### On the biaxial strain in the (001) plane at which Mg3Zn3Cd2O8 (Cm) attains a prescribed strain normal to the plane

Calculations with VASP 6.6.1, using r2SCAN, are employed to determine the biaxial strain in the (001) plane at which the strain normal to the plane of Mg3Zn3Cd2O8 (Cm) equals -2.1 % to within 0.2 %. Calculations are, however, available only at -1.6, -0.8, +0.8 and +1.6 %, so the answer must be drawn from these settings alone.

The calculation at +0.8 % returns -1.0 %.
Because a crystal that is stretched in a plane usually gets thinner across it, a value that is too high indicates which side of the range to explore. The next run, at +1.6 %, yields -2.0 %.
This agrees with the target of -2.1 % to within the tolerance, and the search ends after two runs.